Calculations with PBE in VASP 6.6.1 are used to find the strain along [100] under uniaxial stress at which the volume per atom of W2Mo (Fmmm) equals 16.256 Å³ to within 0.020 Å³. Within this work, runs are possible at -3, -1.5, 0, +1.5 and +3 % and at no other settings.

Starting at 0 %, the calculation gives 16.051 Å³. It is known that stretching a crystal usually gives it more volume. With the present value too low, the next run therefore uses +1.5 %, which yields 16.155 Å³. The last two runs, joined by a straight line, place the target at about +3.0 %. At +3 %, the nearest setting to that, the result is 16.259 Å³. The tolerance is satisfied at this point, which concludes the search.

All of the runs described so far are summarised below, in the sequence in which they were performed.

```
strain (%),volume per atom (Å³)
0,16.051
1.5,16.155
3,16.259
```